Looking through crystals that contain oxygen for a set maximum zone-centre phonon frequency without LO shift

Which of 11 crystals that contain oxygen has a maximum zone-centre phonon frequency without LO shift of 451 cm⁻¹, within 30 cm⁻¹? The maximum zone-centre phonon frequency without LO shift is calculated with PBEsol in VASP 6.6.1, one candidate at a time.

Earlier calculations already give the mean nearest-neighbour distance of each candidate. The table below lists them.

```
candidate  structure  mean nearest-neighbour distance (Å)
CaMoSnO6        P312                               1.9939
NaSbO2          P4mm                               2.1394
Lu2Ti2O7       Fd-3m                               1.9986
Hf2SnPbO6     P4/mmm                               2.2182
SnSiO4         P-4m2                               1.8401
CO2           C222_1                               1.3833
AmO2        fluorite                               2.3032
SiO2        I4_1/amd                               1.7655
AlHO2           Pnma                               1.3682
TaSbO5            Pm                               1.9236
La2TiPbO6        R-3                               2.0994
```

Earlier results for crystals that contain oxygen show a pattern. Those with a larger mean nearest-neighbour distance mostly have a lower maximum zone-centre phonon frequency without LO shift. That helps steer the search.

1. We start with CaMoSnO6. The calculation gives 732 cm⁻¹.
2. The result is too high. The next pick is NaSbO2, with a larger mean nearest-neighbour distance of 2.1394 Å. It returns 425 cm⁻¹.

That makes this crystal the answer. It took two runs to find it.